## Finding a crystal with a set shear modulus among crystals that contain sulfur

Which of 12 crystals that contain sulfur has a shear modulus of 27.4 GPa, within 0.7 GPa? The shear modulus is calculated with optB88-vdW in CP2K 2026.2, one candidate at a time.

The candidates and their volumes per atom, as obtained in earlier calculations:

| candidate | volume per atom (Å³) |
|---|---|
| Te2S (Fmmm) | 31.080 |
| ReTeS (R3m) | 21.600 |
| La2CdS4 (spinel) | 29.362 |
| GeSb2Te2S2 (R3m) | 28.051 |
| HfSn3SeS7 (Pm) | 23.873 |
| WMoSe2S2 (P3m1) | 19.746 |
| Mo2SeS3 (P3m1) | 18.964 |
| BaZrS3 (P3m1) | 25.946 |
| TiSeS (P3m1) | 20.979 |
| HfS2 (P6_3mc) | 22.549 |
| Zn3HgSeS3 (P3m1) | 22.781 |
| HfTiS4 (P-3m1) | 20.840 |

The volume per atom serves as a guide here, since earlier results for crystals that contain sulfur show that a larger volume per atom mostly comes with a lower shear modulus.

Te2S comes first and gives 17.7 GPa. The value falls short of the target, so the next candidate has a smaller volume per atom. HfSn3SeS7, at 23.873 Å³, gives 19.6 GPa. Since that is too low, Mo2SeS3, with a smaller volume per atom of 18.964 Å³, is next. Result: 36.0 GPa. Linear estimate: volume per atom ≈ 21.538 Å³. Closest remaining candidate: ReTeS, at 21.600 Å³. Result: 19.9 GPa. From the last two results, a linear estimate puts the target near a volume per atom of 20.372 Å³. The next candidate is therefore HfTiS4, with 20.840 Å³. It gives 28.4 GPa. A straight line through the last two results gives a target volume per atom of about 20.929 Å³. TiSeS, at 20.979 Å³, is the closest one left and yields 24.9 GPa. The search for the target of 27.4 GPa ends without a result. Based on the results and the guiding rule, the volume per atom should be between 20.840 Å³ and 20.979 Å³. None of the untried candidates has a value there. The best result was 28.4 GPa, for HfTiS4.